The goal was to identify which of 14 crystals that contain indium has a band gap of 0.302 eV to within 0.070 eV. For this purpose, the band gap was calculated with PW91 in FLEUR MaX-R8.1, one candidate after another. The structures entering the calculations were taken from an earlier relaxation with PBEsol. As a guide to the search, the table below lists the mean atomic mass of each candidate, which is already known.

| candidate | structure | mean atomic mass (u) |
|---|---|---|
| Ga2In2BiSbP2 | P3m1 | 95.2 |
| YGa2InN4 | Pmmm | 49.9 |
| NaInS2 | R-3m | 50.5 |
| ScGaIn2N4 | Cm | 50.0 |
| Y3Sc2InN6 | P2/m | 46.3 |
| InAg | P3m1 | 111.3 |
| GaInAg2O4 | P2/m | 58.0 |
| InAu2Bi | P-6m2 | 179.4 |
| In3NiAu2 | P3m1 | 132.8 |
| YSc2In2N5 | R3m | 47.8 |
| InTlS2 | P6_3/mmc | 95.8 |
| Sc2AlInN4 | P2/m | 36.0 |
| GaInAsP | Pmm2 | 72.6 |
| LaSc2InO6 | R3 | 44.0 |

Earlier results for crystals that contain indium show that those with a higher mean atomic mass mostly have a smaller band gap, and this trend guided the choice among the candidates.

For the first candidate, InAu2Bi, we obtain a band gap of 0.000 eV. This is below the target, so we turned to a crystal with a lower mean atomic mass, namely In3NiAu2 (132.8 u), which gives 0.000 eV. The value falls short of the target, and we therefore selected InAg, whose mean atomic mass of 111.3 u is lower. Its calculation gives 0.000 eV. As the value lies below the target, the search continued with InTlS2, which has a lower mean atomic mass of 95.8 u and gives 0.215 eV. A straight line through the last two results puts the target at a mean atomic mass of about 89.5 u. Of those left, Ga2In2BiSbP2 comes nearest (95.2 u), and it gives 0.000 eV. The value for Ga2In2BiSbP2 departs further from the target, against the expected trend, so the mean atomic mass evidently does not determine the outcome on its own. We nevertheless continued the search. As the value lies below the target, the search continued with GaInAsP, which has a lower mean atomic mass of 72.6 u and gives 0.286 eV. This crystal is therefore the one sought, and the search ended after six runs.